I ask which of 16 crystals that contain niobium has a formation energy of -1.09 eV/atom, within 0.04 eV/atom, and calculate the formation energy one candidate at a time with PET-OMat-S in UPET. For each candidate, earlier calculations provide the volume per atom, which I list below.

```
candidate    structure  volume per atom (Å³)
TiNbSiGe          Pmmn                  16.0
TiNbCrN3          Imm2                   9.9
TaNbMoP3          Amm2                  15.5
NbSiSnC             Cm                  16.6
TaNbW5Mo           R3m                  16.6
TiNbC2          P4/mmm                  10.9
Hf2Nb4B5            C2                  13.9
NbCrW2As2         P4mm                  15.8
TiNb5Co8Ag2       P2/m                  14.1
Nb4Ir3P8         P-4m2                  15.6
Nb2VN3           P-3m1                  10.3
HfTiNb2C4          R3m                  11.4
Nb4N3           I4/mmm                  12.2
Ti2NbVCr2N6       P3m1                   9.4
Hf2Nb2PC2N      I4/mmm                  13.2
TaNb4P5          P-6m2                  16.2
```

Among crystals that contain niobium, a larger volume per atom has mostly gone with a higher formation energy in earlier results, and I rely on this to choose among the candidates.

1. For the first candidate, HfTiNb2C4, the calculation gives -0.74 eV/atom.
2. Too high. A crystal with a smaller volume per atom comes next, namely Ti2NbVCr2N6 at 9.4 Å³, which gives -1.06 eV/atom.

I therefore take this crystal as the one I was looking for, since its result meets the target within the tolerance. In total I made two runs.